### Finding the share of Al replaced by Cu that gives Al (fcc) a chosen Young's modulus

Suppose we need the Young's modulus of Al (fcc) to be 103.25 GPa, within 3.00 GPa. We find the share of Al replaced by Cu that achieves this by calculating with PET-OMat-S in UPET 0.3.1 at one setting after another. Keep in mind that the search is limited to the settings 0, 25, 50, 75 and 100 %, because runs can only be carried out at these.

Our first calculation is at 0 %. The result is 72.19 GPa.

With the starting setting at one extreme and its result too low, the remaining options all lay in one direction. Following that direction, 50 % was run next and gave 104.42 GPa.

That is close enough to the target of 103.25 GPa, and no further runs were needed. In total the search took two runs.